This record follows a search for the strain along [0001] under uniaxial stress that brings the volume per atom of CrSi2 (P6_422) to 11.59 Å³, within 0.01 Å³. All runs used PBEsol in VASP. Results can be looked up for the settings -1.2, 0, +1.2 and +2.4 %, but not for any intermediate setting.

The first run, at +2.4 %, gives 11.75 Å³. The value so far is too high. Since stretching a crystal usually gives it more volume, the next run moves to +1.2 %, which gives 11.67 Å³.

A straight line through the two latest points meets the target at roughly 0.0 %, so the next run is at the nearest available setting, 0 %. It yields 11.59 Å³. The result lies within the tolerance, and no further runs are needed.

Here are all the runs from this section, in the order they were made.

| strain (%) | volume per atom (Å³) |
|---|---|
| 2.4 | 11.75 |
| 1.2 | 11.67 |
| 0 | 11.59 |